Searching crystals of the Cu3Au type for a target density of states near the Fermi level

Among 12 crystals of the Cu3Au type, we want one whose density of states near the Fermi level is 0.60 states/eV per atom, within 0.03 states/eV per atom. The density of states near the Fermi level is calculated for each candidate in turn, with optB88-vdW in VASP.

The mean nearest-neighbour distance for each candidate is already known from earlier calculations:

| candidate | mean nearest-neighbour distance (Å) |
|---|---|
| YIn3 | 3.282 |
| ScAl3 | 2.901 |
| TiIr3 | 2.745 |
| FeCo3 | 2.494 |
| TiCu3 | 2.671 |
| Al3Rh | 2.739 |
| Ni3Ge | 2.528 |
| Fe3As | 2.606 |
| Ga3Rh | 2.798 |
| Al3Cu | 2.781 |
| Cu3Pt | 2.637 |
| NbIr3 | 2.784 |

Earlier work on crystals of the Cu3Au type gives a useful rule of thumb: larger mean nearest-neighbour distance, mostly lower density of states near the Fermi level. That is what steers the next pick.

1. Starting with TiCu3, we get a density of states near the Fermi level of 1.46 states/eV per atom.
2. That is too high, so we move to a crystal with a larger mean nearest-neighbour distance: YIn3, at 3.282 Å. It gives 0.46 states/eV per atom.
3. The result is below target, so a smaller mean nearest-neighbour distance is called for. ScAl3 has 2.901 Å and comes out at 0.33 states/eV per atom.
4. The result for ScAl3 goes the opposite way from what the rule of thumb suggests. Clearly more than mean nearest-neighbour distance is at play here. We keep going. We fell short, so the next pick has a smaller mean nearest-neighbour distance. That is TiIr3, with 2.745 Å, giving 0.73 states/eV per atom.
5. A linear estimate from the last two points lands at about 2.796 Å for mean nearest-neighbour distance. The closest remaining candidate is Ga3Rh (2.798 Å), which gives 0.59 states/eV per atom.

So this is the one, and the search ends here.